At which biaxial strain in the (001) plane does the band gap of ZrTi3O8 (Pm) reach 4.558 eV, within 0.010 eV? This is determined by calculations with HSE06 in the unnamed plane-wave code. All calculations were performed on structures previously relaxed with r2SCAN. No settings other than -2.4, -1.6, -0.8 and 0 % were considered in the calculations.

The first run, at −2.4 %, gives 4.801 eV. The extreme setting used first gave too high a value. Consequently, only the settings on one side were left to be tried, and the run with −0.8 % followed, yielding 4.651 eV.

A straight line through the last two runs reaches the target at about +0.19 %. The nearest available setting is 0 %, which gives 4.555 eV. The deviation from the target is within the tolerance. The search was therefore closed.